This search covers 11 crystals of three elements. The goal is a density of 4.419 g/cm³ within 0.200 g/cm³, and we calculate candidates one at a time using LDA in CP2K.

We already have the mean atomic mass for all candidates, as listed below.

| candidate | mean atomic mass (u) |
|---|---|
| AgPN2 (I-42d) | 41.71 |
| CoAg2Sn (P4/nmm) | 98.35 |
| Zn3HgS4 (P-4m2) | 65.62 |
| AlInP2 (I-42d) | 50.94 |
| CrNiO4 (Cmcm) | 29.11 |
| Cd6SeS5 (P3m1) | 76.14 |
| TiGe3O8 (P3m1) | 32.81 |
| ZnCu3O4 (Pmmm) | 40.00 |
| SnPbTe2 (Pmm2) | 145.28 |
| Ga7AsP6 (R3m) | 53.49 |
| Ge3Se2S (Immm) | 67.98 |

For crystals of three elements, earlier calculations suggest that the mean atomic mass and the density tend to rise together: a higher mean atomic mass mostly means a higher density. That guides which candidate to try.

To start, we calculate CoAg2Sn and get 10.428 g/cm³. The result is too high, so the next mean atomic mass should be lower. CrNiO4 has 29.11 u. It gives 4.597 g/cm³. With that, the crystal we were after is found, after two runs.